## Dependence of the band gap of NbS2Cl2 (C2/m) on strain along [001] under uniaxial stress

At what strain along [001] under uniaxial stress does the band gap of NbS2Cl2 (C2/m) equal 1.308 eV to within 0.006 eV? This is determined by PBE+D3(BJ) calculations in GPAW. Runs can be performed at -3.6, -2.4, -1.2 and 0 %, and at no other setting.

The first run, at 0 %, gives 1.325 eV.

An extreme setting was used first and gave a value above the target. The search is thus confined to the settings on the opposite side, of which -1.2 % is taken next. It yields 1.296 eV.

Between the neighbouring settings -1.2 % and 0 % the result passes 1.308 eV, yet both results lie outside the tolerance. The best available setting is -1.2 %, giving 1.296 eV. A linear estimate puts the target at roughly -0.7 %.